### Reaching a target lattice parameter a in GaSb (zinc blende) by adjusting the share of Ga replaced by Al

Which share of Ga replaced by Al gives GaSb (zinc blende) a lattice parameter a of 6.2228 Å, within 0.0007 Å? Calculations with PBE, carried out in VASP, settle this. Runs can be carried out at 0, 25, 50, 75 and 100 %, and at no other setting.

The search begins at 25 %, which yields 6.2180 Å.
Since the value is too low and one run gives no trend, a further run follows at 0 %. It gives 6.2177 Å.
Since the last step went the wrong way, 50 % is tried instead. It gives 6.2230 Å.
The target of 6.2228 Å is thus met within the tolerance. The search ends after three runs.